We look for a crystal with a maximum zone-centre phonon frequency without LO shift of 263.13 cm⁻¹, give or take 20.00 cm⁻¹, among 14 crystals that contain titanium. The calculations use PET-OMat-S in UPET 0.3.1 and are done for one candidate at a time.

Earlier calculations give the bulk modulus of each candidate, listed in the table below.

```
candidate	structure	bulk modulus (GPa)
Ti3C2F	P-4m2	140
Hf2TiNbO8	C2/m	211
TiGa2Ag	P-6m2	94
TiTaSi2Ge2	C2	145
TiVO3	cubic perovskite	186
Ti4BS2N	P-3m1	162
HfTiSi	P4/nmm	133
TiNbN	P3m1	204
TiNb3N4	Pmm2	299
Ti2TaNbSi4	Pmmm	145
Ti7CN6	R-3m	270
Ba2TiMoO6	Fm-3m	152
TiAl5Cu	P4/mmm	94
TiAl2Pt	P4/mmm	131
```

Earlier calculations on crystals that contain titanium show that the maximum zone-centre phonon frequency without LO shift mostly increases with the bulk modulus. This rule, which we apply only to crystals that contain titanium, guides the choice.

Starting with TiNbN, we find a maximum zone-centre phonon frequency without LO shift of 550.93 cm⁻¹. The result is above the target. The next candidate should have a lower bulk modulus, so we take TiGa2Ag (94 GPa) and obtain 272.83 cm⁻¹. That matches the target of 263.13 cm⁻¹, and the search is complete.